At what biaxial strain in the (11-20) plane does the volume per atom of SiGe5N8 (R-3m) reach 9.825 Å³, within 0.020 Å³? Calculations with PET-MAD-S 1.6+D3(BJ) in UPET answer this question. Only the settings 0, +0.75, +1.5 and +2.25 % can be computed.

At +1.5 %, the calculation yields 9.713 Å³.

At this stage the value is too low. Because stretching a crystal usually gives it more volume, the search moves to +2.25 %. The result is 9.833 Å³. This value is close enough to the target of 9.825 Å³. No further run is needed.